A search among crystals of two elements for a given minimum direct gap

Which of 9 crystals of two elements has a minimum direct gap of 9.67 eV, to within 0.10 eV? To answer this, candidates are calculated one after another with HSE06, using Quantum ESPRESSO 7.5. The geometries were not relaxed in the present calculations. They had been relaxed earlier with r2SCAN. Each candidate's mean atomic mass, known beforehand, is given in the following table.

```
candidate,mean atomic mass (u)
BaH2 (Pnma),46
CaF2 (fluorite),26
CsAu (CsCl type),165
AgBr (rock salt),94
RbAu (CsCl type),141
K3P (P6_3/mmc),37
PtO2 (Pnnm),76
BaO (P6_3/mmc),77
P3N5 (Imm2),20
```

Among crystals of two elements, earlier results indicate that a higher mean atomic mass mostly goes with a smaller minimum direct gap. The selection of candidates is guided accordingly.

The first candidate is RbAu, whose minimum direct gap comes out as 1.95 eV. Because the result is too low, a candidate with a lower mean atomic mass followed, namely CaF2 with 26 u. The calculated value is 9.61 eV. This crystal is therefore the one sought, and the search is concluded after two runs.